**Screening crystals that contain calcium by band gap**

A band gap of 6.19 eV, within 0.20 eV, is wanted from one of 15 crystals that contain calcium. Calculations with LDA in FLEUR test the candidates one after another. All crystal structures had been relaxed with PBEsol before these calculations. The candidates and their known mean atomic mass are as follows.

| candidate | mean atomic mass (u) |
|---|---|
| SrCa2Hg3 (P-3m1) | 128.3 |
| Ca3P2 (P-3m1) | 36.4 |
| CaMg3F8 (Pm-3m) | 22.1 |
| Ca3AsN (Pm-3m) | 41.8 |
| BaCaCl2F2 (R3m) | 47.7 |
| Ca3MgO4 (Pm-3m) | 26.1 |
| CaMn2Te3 (P-3m1) | 88.8 |
| Ca4SbAsSe (P3m1) | 62.3 |
| CaZn2O3 (P3m1) | 36.5 |
| Ca2PI (R-3m) | 59.5 |
| CaSn3Se4 (Pm-3m) | 89.0 |
| Ca2SeS (P4/mmm) | 47.8 |
| CaBr2 (Pnnm) | 66.6 |
| Ca3MgF8 (Pm-3m) | 24.7 |
| Ca2ZnN2 (I4/mmm) | 34.7 |

Earlier results for crystals that contain calcium link the two properties: a higher mean atomic mass usually means a smaller band gap. We use this to choose.

First comes CaMn2Te3, with a result of 0.00 eV.

That is too low. So we take a crystal with a lower mean atomic mass: Ca3MgF8, at 24.7 u. It gives 6.25 eV.

This crystal fits. No further candidate is needed.